We determine the thickness of a film with (100) faces at which the surface energy of TaWSi2Ge2 (C2/m) reaches 1.581 J/m² within 0.007 J/m², using PBE calculations in GPAW. Calculations are available only at the following settings: 4.1, 8.2, 12.3 and 16.4 Å.

An initial run at 16.4 Å gives 1.715 J/m². An extreme setting was tried first. Its result was too high, which leaves only the settings on one side of it. Of these, 8.2 Å is run next and gives 1.674 J/m². Since the previous step was too small, the next setting is 4.1 Å, with 1.578 J/m². This lies within the tolerance, and the search ends.